Target: a volume per atom of 10.69 Å³ ± 0.01 Å³ for HfO2 (P4_2/nmc). The setting varied is strain along [110] under uniaxial stress, and each run is a PBEsol calculation in VASP 6.6.1. The available settings are limited to -1.6, -0.8, 0, +0.8 and +1.6 %.

The first run, at +1.6 %, gives 10.90 Å³. The value so far is too high. Since stretching a crystal usually gives it more volume, the next run used 0 %, which gave 10.79 Å³. From a linear estimate the target should lie at roughly -1.45 %. The run is made at -1.6 %, the closest available setting, and returns 10.69 Å³. That lies close enough to 10.69 Å³, and the search stops after three runs.